Search for the biaxial strain in its plane that yields a target minimum direct gap in AlGaIn4Te3Se3 (single layer)

For AlGaIn4Te3Se3 (single layer), the biaxial strain in its plane yielding a minimum direct gap of 2.422 eV to within 0.030 eV is sought. HSE06@PBE calculations with GPAW are used for this purpose. All calculations were carried out on structures previously relaxed with r2SCAN. Calculations were restricted to -1.5, -0.75, 0, +0.75 and +1.5 %.

The first run, at 0 %, gives 2.271 eV. Since the value is too low and its dependence on the setting is not yet known, a run at −0.75 % is added, giving 2.429 eV. With this value, the target of 2.422 eV is reached within the tolerance after two runs, and the search was stopped. Interpolation between the runs places a value of exactly 2.422 eV at about −0.717 %.